## Search over strain along [100] under uniaxial stress for a target transverse strain in In2PbP2 (Cmcm)

We search for the strain along [100] under uniaxial stress at which the transverse strain of In2PbP2 (Cmcm) reaches -0.275 % within 0.020 %, computing each run with PBEsol in Quantum ESPRESSO. We restrict the calculations to the settings -1.6, -0.8, +0.8 and +1.6 %, since the setup admits no others.

The first run, at -0.8 %, gives 0.114 %. The current value is too high. Since a crystal that is stretched in one direction usually shrinks across it, the search moves to +0.8 %, which gives -0.133 %.

Drawing a straight line through the last two results, we expect the target at about +1.72 %. The run at +1.6 %, the nearest setting, yields -0.268 %. With -0.268 % at +1.6 %, we reach the target of -0.275 %. We stop after three runs.